Task: find the pressure at which the Drude plasma energy of WSi2 (I4/mmm) reaches 2.85 eV, within 0.01 eV. Calculations with PBEsol in Quantum ESPRESSO 7.5. Runs are available only at 0, 2, 4 and 6 GPa.

Run 1, at 0 GPa: 2.78 eV. Result of the first run is below the target. That run already sat at the limit of the range, so the search can only move one way. 2 GPa gives 2.81 eV. From a linear fit to the last two runs, target near 4.7 GPa. Closest setting 4 GPa gives 2.84 eV. This is within the tolerance around the target of 2.85 eV, so the search ends here after three runs.

Summary of all runs above, oldest first:

| pressure (GPa) | Drude plasma energy (eV) |
|---|---|
| 0 | 2.78 |
| 2 | 2.81 |
| 4 | 2.84 |